# Screening crystals that contain zirconium for a chosen density

The task: among 9 crystals that contain zirconium, find one with a density of 9.129 g/cm³, give or take 0.200 g/cm³. Each candidate is calculated separately with PBE, using the unnamed plane-wave code.

To guide the choice, we use the mean atomic mass, which is known for all candidates:

| candidate | mean atomic mass (u) |
|---|---|
| Zr2Br (antifluorite) | 87 |
| ZrPb2O3 (P4/mmm) | 92 |
| ZrZnN (Cmmm) | 57 |
| ZrH5 (I4/mmm) | 16 |
| ZrC (P-3m1) | 52 |
| Li3ZrO (P-3m1) | 26 |
| ZrMo3 (Pm-3n) | 95 |
| ZrSi7 (P6/mmm) | 36 |
| Zr2S (Immm) | 72 |

To choose the next candidate, we use a trend from earlier results for crystals that contain zirconium: where the mean atomic mass is higher, the density is mostly higher too.

The first candidate is ZrC. Its density comes out as 6.565 g/cm³. Being below the target, the result points to a higher mean atomic mass. For ZrPb2O3 (mean atomic mass 92 u), the calculation gave 6.874 g/cm³. This is too low, so a crystal with a higher mean atomic mass is chosen next: ZrMo3, with a mean atomic mass of 95 u. It gives 9.001 g/cm³. This crystal fits the target, and the search is done.